**Choice of a crystal with a prescribed band gap from crystals of four elements**

Which of 14 crystals of four elements comes to a band gap of 5.263 eV, within 0.100 eV? Calculations with HSE06 in VASP, made one candidate at a time, answer this. The geometry of each crystal comes from a prior relaxation with r2SCAN. The mean atomic mass of each candidate is already known and is listed below.

| candidate | structure | mean atomic mass (u) |
|---|---|---|
| LaCuTeO | P4/nmm | 86.51 |
| HfSi2GeO8 | Pmmm | 36.27 |
| Mg4PbSe2S3 | I4mm | 55.85 |
| Cd3Hg3Te5Se | P3m1 | 138.00 |
| GaTlTeS | Fmmm | 108.44 |
| NaHf2FeO6 | Amm2 | 53.18 |
| RbTiCuN2 | P-4m2 | 44.98 |
| ScZn2Se3F | P-6m2 | 61.66 |
| Al2InAsP2 | I-4m2 | 50.94 |
| Al2In3AsP4 | R3m | 59.72 |
| Mg2ZnCoF8 | P-1 | 27.08 |
| LaCrTeO6 | P-31c | 46.06 |
| La2HfS2N2 | P-6m2 | 78.35 |
| Mg2ZnCdO4 | Pm | 36.30 |

In earlier results for crystals of four elements, those with a higher mean atomic mass mostly had a smaller band gap. I relied on this when choosing the next candidate.

A first calculation for Mg4PbSe2S3 gave 1.632 eV. This is too low, so I turned to a crystal with a lower mean atomic mass: Mg2ZnCoF8, whose mean atomic mass is 27.08 u. It gave 5.271 eV. Its value matches the target of 5.263 eV within the tolerance, so this is the crystal I was looking for.